## The hunt through crystals that contain nitrogen for a given density

The goal is a crystal with a density of 3.5 g/cm³, within 0.3 g/cm³, from a pool of 11 crystals that contain nitrogen. Calculations with PET-MAD-S 1.6, run in UPET 0.3.1, check the candidates one by one.

What is known in advance is the mean atomic mass of each candidate, given in the following table.

\begin{tabular}{lrr}
\hline
candidate & structure & mean atomic mass (u) \\
\hline
TaW2N3 & P-6m2 & 98 \\
YSc2InN4 & R3m & 44 \\
TaMo5N6 & C2/m & 62 \\
Al3Ga2InP5N & Cm & 42 \\
Si5GeN8 & Pm & 23 \\
HfTaNbN3 & I4mm & 82 \\
ZrNb2N3 & P2/m & 53 \\
Ga2InN3 & P-3m1 & 49 \\
Sc3InB2N6 & C2 & 30 \\
Sc6AlIn3N10 & Pm & 39 \\
Sc3AlInN5 & Imm2 & 35 \\
\hline
\end{tabular}

The search is guided by earlier results for crystals that contain nitrogen, in which a higher mean atomic mass usually came with a higher density.

1. We begin with ZrNb2N3. Its density comes out as 7.8 g/cm³.
2. The result is too high. Aiming lower, we pick a candidate with a lower mean atomic mass, namely Sc3InB2N6 with 30 u, and obtain 3.9 g/cm³.
3. If the last two results are joined by a straight line, the target falls at a mean atomic mass of roughly 28 u. Of the remaining crystals, Si5GeN8 (23 u) is nearest, and it yields 3.6 g/cm³.

This crystal meets the target, and the search stops here.